We search for the volume per atom that brings the pressure of Pb (fcc) to −17.1 GPa. The tolerance is 0.1 GPa. All runs use RPBE+D3(BJ) in VASP. The settings available for runs are 22.909, 29.11, 29.716, 30.323 and 30.929 Å³, and no others.

At 29.716 Å³, the first run yields −16.4 GPa. The value so far is too high. We know that a smaller volume means a higher pressure. This points to 30.323 Å³ as the next setting. It gives −16.8 GPa. A linear estimate from the last two runs points to about 30.78 Å³. We run at 30.929 Å³, the closest setting available. The result is −17.1 GPa. This is within the tolerance of the target, −17.1 GPa. The search ends here, after three runs.